### Setting the uniaxial stress of CrSe (wurtzite) through the choice of strain along [0001] under uniaxial stress

Calculations with PBE in SIESTA 5.4.2 determine at which strain along [0001] under uniaxial stress the uniaxial stress of CrSe (wurtzite) reaches 0.18 GPa within 0.03 GPa. Runs exist for -2, -1, +1 and +2 % and for no other setting.

A first run at −2 % gives −0.17 GPa. The result is too low. It is known that more stretching needs more tensile stress, which points to −1 %. The run at −1 % gives −0.10 GPa.

From a straight line through the last two results, the target lies at about +3.0 %. We run at +2 %, the nearest setting available, and obtain 0.45 GPa. A straight line through the last two runs reaches the target at about +0.5 %. The nearest available setting, +1 %, gives 0.17 GPa. This lies within tolerance, so the search stops after four runs.